We look for the pressure that brings the lattice parameter a of Tl3BiF6 (Fm-3m) to 9.734 Å within 0.010 Å, using SevenNet-0 in SevenNet. The set of possible settings consists of 0, 0.5, 1 and 2 GPa and nothing in between.

We begin with 0 GPa. The result is 9.822 Å. We know that pressure usually shortens the lattice parameters. With the current value too high, this points to 1 GPa, which yields 9.710 Å. The target lies between the results at 0 GPa and 1 GPa, so we run at 0.5 GPa, between them. It gives 9.765 Å. The target 9.734 Å lies between the results for 0.5 GPa and 1 GPa, which are neighbouring settings, but neither result falls within the tolerance. The closest is 1 GPa, with 9.710 Å. A straight line between the two results reaches the target at about 0.78 GPa.